Finding the strain along [100] under uniaxial stress that gives Sc2Ti2O7 (C2/m) the wanted band gap

For Sc2Ti2O7 (C2/m), the task is to tune the strain along [100] under uniaxial stress until the band gap is 3.68 eV to within 0.01 eV. The calculations were done with AM05 in Quantum ESPRESSO 7.5. For the geometries, I used structures that had already been relaxed with PBEsol, a different method. For reference, the setup only allows runs at -0.75, 0, +0.75 and +1.5 %.

Starting at 0 %, the result is 3.70 eV. That's too high, and from one run there's no telling which way to go, so the second run is at −0.75 %. It gives 3.67 eV. This one is inside the tolerance, which ends the search. For exactly 3.68 eV, interpolation between runs gives a setting of about −0.500 %.